The task is to find which of 13 crystals of four elements has a volume per atom of 24.94 Å³, within 0.90 Å³. The volume per atom is calculated for one candidate at a time, with PBE+D2 in Quantum ESPRESSO.

The mean atomic mass needs no calculation here. The known values are listed below.

```
candidate   structure  mean atomic mass (u)
Sr2InPO6        Fm-3m                 41.70
KSr2AsCl2       P-6m2                 60.03
Mg2ZnCdO4        P4mm                 36.30
KSr2AsBr2       P-6m2                 74.84
Mg2ZnCdS4        P4mm                 44.33
GaIn2Sb2As       Imm2                102.97
KSr2AsI2        P-6m2                 90.51
GaIn2AsP2        Imm2                 72.71
YScAl2N4         Pmmm                 30.48
Sr2VInO6        Fm-3m                 43.70
YSc2AlN4         Pmmm                 32.73
Al4TeSe2S        P3m1                 53.19
ZrCdSeC          P3m1                 73.65
```

Among crystals of four elements, a higher mean atomic mass mostly goes with a larger volume per atom. Earlier results show this. The choice of candidate follows from it.

YSc2AlN4 is calculated first. Its volume per atom is 11.54 Å³. Too low. The next pick is KSr2AsCl2, whose mean atomic mass is higher, at 60.03 u. The result is 31.87 Å³. The last two results suggest, on a straight line, a mean atomic mass of about 50.72 u. The nearest candidate still open is Al4TeSe2S (53.19 u). Its result is 25.17 Å³. That is the crystal looked for. No further candidates are needed.